At which biaxial strain in the (0001) plane does the mean nearest-neighbour distance of K4ZnAs2 (R-3m) reach 2.9051 Å, within 0.0007 Å? Calculations with PET-MAD-S 1.6 in UPET answer this. Runs can only be done at -1, 0, +1 and +2 %. Nothing in between is available.

At +1 %, the first calculation yields 2.9109 Å.

We know that stretching a crystal usually moves its atoms apart. With the value so far too high, the next setting to try is -1 %. It gives 2.9004 Å.

From a linear estimate through the last two points, the target lies near -0.1 %. The closest available setting, 0 %, yields 2.9049 Å.

This meets the tolerance, which ends the search after three runs.